Search over share of Ge replaced by Si for a chosen lattice parameter b of Ge2N2O (Cmc2_1)

I looked for the share of Ge replaced by Si that gives Ge2N2O (Cmc2_1) a lattice parameter b of 5.669 Å, allowing 0.010 Å either way. The calculations use PBEsol in VASP 6.6.1. The available runs cover 0, 25, 50, 75 and 100 % and nothing in between.

My first calculation is at 50 %. It gives 5.646 Å.

Since the result is too low and one point gives no direction, I add a run at 75 %. It gives 5.579 Å.

The value moved the wrong way, so the next run is at 25 %, on the opposite side: 5.712 Å.

The search ends without a match. The target, 5.669 Å, falls between the results for the neighbouring settings 25 % and 50 %, and neither of them is close enough. I list 50 % as the nearest, with 5.646 Å. Interpolating linearly between the two, I would expect the target at about 41 %.